**Dependence of the mean nearest-neighbour distance of ZrFe3Mo3Si6 (Cmm2) on pressure**

The pressure at which the mean nearest-neighbour distance of ZrFe3Mo3Si6 (Cmm2) reaches 2.414 Å, within 0.005 Å, is sought by calculations with SevenNet-0 in SevenNet. No settings other than 0, 5, 10, 15 and 20 GPa can be used for runs.

The initial calculation is performed at 5 GPa and yields 2.437 Å. Because pressure usually brings the atoms closer together, and the value so far is too high, the search was moved to 15 GPa. A value of 2.397 Å was found. The last two runs, joined by a straight line, point to about 10.7 GPa. The nearest setting that can be used is 10 GPa, where 2.416 Å is found. With this, 2.414 Å is reached within the tolerance, and no further setting is tried.